**Choosing the pressure that gives AlInP2 (R3m) its target minimum direct gap**

Task: determine the pressure for which the minimum direct gap of AlInP2 (R3m) equals 2.38 eV to within 0.01 eV, using G0W0@PBEsol calculations in VASP 6.6.1. The crystal structures had previously been relaxed with PBEsol. Only 0, 0.5, 1 and 2 GPa may be used as settings for the runs.

At 0 GPa the result is 2.33 eV. Since the first run was already at an end of the range and came out too low, all remaining settings lie on one side. 1 GPa is next and gives 2.42 eV. A straight line through the two latest results meets the target near 0.56 GPa, so the next run is at 0.5 GPa: 2.38 eV. The result agrees with the target of 2.38 eV within the tolerance, so no further runs are needed.